Question: what pressure gives H2C4SN (P2_1/c) a change in volume per atom of -17.81 %, within 0.50 %? Runs at several settings with r2SCAN+D3(BJ) in the unnamed code answer it. The calculations are limited to 1.5, 3, 4.5 and 6 GPa, and no other settings are possible.

The first run, at 3 GPa, gives -12.81 %. The result lies above the target. To find the direction, a second point is calculated at 1.5 GPa. It gives -8.09 %. Drawing a straight line through the last two points puts the target near 4.6 GPa. We run at 4.5 GPa, the closest setting, and get -16.19 %. The change went the right way, so we go on to 6 GPa. The result is -18.83 %. No available setting meets the tolerance. The target -17.81 % falls between the results of the neighbouring settings 4.5 GPa and 6 GPa. Of these, 6 GPa comes closest, at -18.83 %. Drawing a straight line between the two results, the target would be reached at about 5.4 GPa.